Search over biaxial strain in the (110) plane for a chosen volume per atom of Si (diamond)

Aim of these runs: find the biaxial strain in the (110) plane at which the volume per atom of Si (diamond) comes to 19.91 Å³ within 0.05 Å³. Method: spline MEAM, program: LAMMPS 22 Jul 2025. My calculations are restricted to -1, 0, +1 and +2 %, so the answer has to come from those runs.

The first setting I try is 0 %. Result: 20.02 Å³. The value so far is too high. Since stretching a crystal usually gives it more volume, I moved to -1 %, which gives 19.75 Å³. Neither -1 % nor 0 % gets within the tolerance of the target, although 19.91 Å³ lies between their results and no setting lies between them. I record 0 % as closest, at 20.02 Å³. By linear interpolation, 19.91 Å³ would be reached at about -0.4 %.